We search 9 crystals that contain tungsten for one with a maximum zone-centre phonon frequency without LO shift of 1022 cm⁻¹, within 30 cm⁻¹, and calculate each candidate in turn with PET-MAD-S 1.6 in UPET. The table lists the mean atomic mass of each candidate, which is already known.

| candidate | structure | mean atomic mass (u) |
|---|---|---|
| Ta2W3MoN6 | Amm2 | 91 |
| TiWO5 | I4mm | 45 |
| NbW3CN3 | P3m1 | 87 |
| Ta3AgPtW3 | Pmmm | 175 |
| TaAl2WN4 | P3m1 | 59 |
| TiWBi2O8 | C2 | 65 |
| IrWGe2 | Heusler | 130 |
| Ta2NbWC4 | R3m | 86 |
| Nb2WMo2 | C2/m | 112 |

Earlier results for crystals that contain tungsten suggest a rule of thumb. If the mean atomic mass is higher, the maximum zone-centre phonon frequency without LO shift is mostly lower, and this steers the search.

The first candidate is Ta2W3MoN6, and its maximum zone-centre phonon frequency without LO shift comes out as 520 cm⁻¹.

This is too low, so we move to a crystal with a lower mean atomic mass: TiWO5, with 45 u. It gives 1023 cm⁻¹.

This is the crystal we look for, and no further candidates are needed.